Our target is a minimum direct gap of 4.060 eV, within 0.100 eV, among 11 crystals that contain oxygen. The minimum direct gap is calculated one crystal at a time with HSE06@PBE in GPAW 26.7.0. The structures used here had already been relaxed with PBE+D3(BJ).

The table below gives the mean atomic mass of each candidate, which is known beforehand.

```
candidate  structure  mean atomic mass (u)
ZnSn2O3       P2_1/m                    58
NbI2O             C2                    91
WMoO4             Cm                    57
MgSnO3          P4mm                    38
CdSn5O6           Cm                    67
ZnSn3O4         Pmm2                    61
AgAsH4O4        P2/m                    25
MgSn5O6           Pm                    59
HgSO4         Pmn2_1                    49
K2Na2Br2O     I4/mmm                    43
H2O           Cmc2_1                     6
```

Earlier results for crystals that contain oxygen show that those with a higher mean atomic mass mostly have a smaller minimum direct gap. We use this to guide the choice.

1. The first candidate is CdSn5O6, and its minimum direct gap comes out as 1.881 eV.
2. That is too low, so next we take a crystal with a lower mean atomic mass: MgSnO3, whose mean atomic mass is 38 u. It gives 2.848 eV.
3. The value is too low. Going to a lower mean atomic mass, the next candidate is AgAsH4O4 at 25 u, giving 3.087 eV.
4. Below the target, so we choose H2O, whose mean atomic mass of 6 u is lower, and obtain 7.561 eV.

Let's close this search. Our rule and the runs so far tell us the right crystal should sit between 6 u and 25 u in mean atomic mass. There is no remaining candidate in that interval. Of everything we computed, AgAsH4O4 came closest, with 3.087 eV.